**Setting the pressure to hit a target lattice parameter a for KLaAs (Imm2)**

The question was which pressure brings the lattice parameter a of KLaAs (Imm2) to 4.411 Å, give or take 0.009 Å. I answered it with r2SCAN runs in VASP. The calculations can only be done at 0, 2, 4 and 6 GPa, so those are the values to pick from.

At 0 GPa, the result was 4.536 Å.
The value so far is too high. We know that pressure usually shortens the lattice parameters. So I tried 2 GPa next. It gives 4.466 Å.
A straight line through the last two runs reaches the target at about 3.6 GPa. The nearest available setting is 4 GPa. It gave 4.408 Å.
This lies within the tolerance of the target. The search took three runs.